### Searching crystals that contain tungsten for a target density

Find one of 10 crystals that contain tungsten whose density is 16.000 g/cm³, within 0.300 g/cm³. You compute the candidates one after another using PBEsol in GPAW. Here is the known mean atomic mass of each candidate.

| candidate | mean atomic mass (u) |
|---|---|
| HfW3Si4 (Pmm2) | 105 |
| WGe (WC type) | 128 |
| WMo2 (C2/m) | 125 |
| Ta2WMo (Immm) | 160 |
| ZrWGe (Ima2) | 116 |
| WMoTeO9 (P-3m1) | 46 |
| Ta2W2Si3Ge (Pmm2) | 111 |
| HfWN2 (P3m1) | 98 |
| WSiGe (Cmcm) | 95 |
| K2TlWF6 (Fm-3m) | 58 |

We pick candidates with a simple rule that holds for crystals that contain tungsten: a higher mean atomic mass usually comes with a higher density. You start with HfWN2, which gives 12.507 g/cm³. The value is too low. Next is WGe, whose mean atomic mass of 128 u is higher, and the result is 13.619 g/cm³. To raise the value, you take Ta2WMo, with a higher mean atomic mass (160 u), and obtain 16.209 g/cm³. That matches the target of 16.000 g/cm³, and the search ends after three runs.